## Hf3TaNb2C6 (P-3m1): in-plane stress controlled by biaxial strain in the (11-20) plane

We sought the biaxial strain in the (11-20) plane at which the in-plane stress of Hf3TaNb2C6 (P-3m1) reaches -8.20 GPa within 1.00 GPa, using PBE calculations in GPAW 26.7.0. Calculations are available only at the following settings: -2.4, -1.2, +1.2 and +2.4 %.

The first run, at -2.4 %, gives -16.17 GPa. Because more stretching needs more tensile stress, a value that is too low indicates on which side the target lies. The next run was therefore made at +1.2 % and yielded 7.02 GPa. A linear estimate from the last two results places the target near -1.2 %. At the closest available setting, -1.2 %, we obtain -7.77 GPa. With the target of -8.20 GPa reproduced within the tolerance, the search is complete.